Search over share of Cd replaced by Mg for a target band gap of CdSe (zinc blende)

For CdSe (zinc blende), the share of Cd replaced by Mg is varied until the band gap comes to 1.8 eV, within 0.1 eV. The calculations use r2SCAN+D3(BJ)-ATM in the unnamed plane-wave code. Runs are possible at 0, 25, 50, 75 and 100 % only.

At 25 %, the result is 1.6 eV.

Too low. To find the direction, a second run follows at 75 %, giving 2.7 eV.

The results at 25 % and 75 % lie on either side of the target. A run at 50 % gives 2.1 eV.

The target, 1.8 eV, lies between the results for 25 % and 50 %, which are adjacent settings. Both miss the tolerance. Closest: 25 % (1.6 eV). A straight line between the two points gives about 35 %.